Finding the biaxial strain in the (010) plane that gives NiPtSi2 (Pmc2_1) a set volume per atom

The aim is to find the biaxial strain in the (010) plane that gives NiPtSi2 (Pmc2_1) a volume per atom of 13.40 Å³, to within 0.03 Å³. We run calculations with LDA in VASP to find it. The runs are limited to -2, -1, 0, +1 and +2 %.

At -2 %, the first run gives 12.90 Å³. The value so far is too low. We know that stretching a crystal usually gives it more volume. So the next run used 0 %. It gave 13.15 Å³. The last two runs give a linear estimate of about +2.0 %. The nearest available setting is +2 %. It gives 13.42 Å³. This is within the tolerance, and the search is finished.